At which pressure does the Fermi velocity of InAg2Au (Heusler) come to 13.47 ×10⁵ m/s, within 0.05 ×10⁵ m/s? PBE+D3(BJ) calculations in Quantum ESPRESSO were used to find out. The structures were not relaxed in these runs. They had been relaxed earlier with PBE. No runs could be made outside the settings 0, 3, 6 and 12 GPa.

The search started at 0 GPa, which gave 12.86 ×10⁵ m/s.
Since the first run was already at the limit of the range and gave too low a value, the remaining settings all lay in one direction. 6 GPa was selected next. Result: 13.46 ×10⁵ m/s.
That value lay within the tolerance, and the search was closed.